We have 11 films that contain arsenic and want one whose work function is 4.440 eV, give or take 0.060 eV. The work function is calculated with VASP at the PBE level, one crystal at a time. Earlier calculations give the mean nearest-neighbour distance for every candidate, as shown here.

| candidate | crystal structure | film | mean nearest-neighbour distance (Å) |
|---|---|---|---|
| LaAs(001) | rock salt | 9.3 Å | 3.040 |
| CoAgAs2(11-20) | P-3m1 | 5.7 Å | 2.426 |
| CoPdAs(001) | Pnma | 10.4 Å | 2.390 |
| Ni2AsI(11-20) | – | 8 Å, I at the surface | 2.406 |
| CoAs(010) | Pnma | 5.2 Å | 2.270 |
| Ta5As3P2(100) | – | 9 Å, P at the surface | 2.524 |
| Ta5Ge2As3(100) | – | 9 Å, Ge at the surface | 2.593 |
| Ni3Sb2As4(111) | – | 10 Å, Sb at the surface | 2.541 |
| EuCd2As2(0001) | P-3m1 | 21.8 Å | 2.806 |
| BaPd2As2(100) | I4/mmm | 4.5 Å | 2.622 |
| PdAs2(001) | Pa-3 | 9.1 Å | 2.474 |

A helpful pattern from earlier results on films that contain arsenic is that a larger mean nearest-neighbour distance usually comes with a smaller work function. We follow it when choosing.

First, Ta5As3P2(100): the calculation gives 4.677 eV. That is too high, so we pick a crystal with a larger mean nearest-neighbour distance: BaPd2As2(100), whose mean nearest-neighbour distance is 2.622 Å. It gives 3.413 eV. Using a linear estimate from the last two results, the target should lie at a mean nearest-neighbour distance of about 2.542 Å. The nearest candidate left is Ni3Sb2As4(111), at 2.541 Å, which gives 4.434 eV. That is close enough to the target of 4.440 eV, so the search ends with this crystal.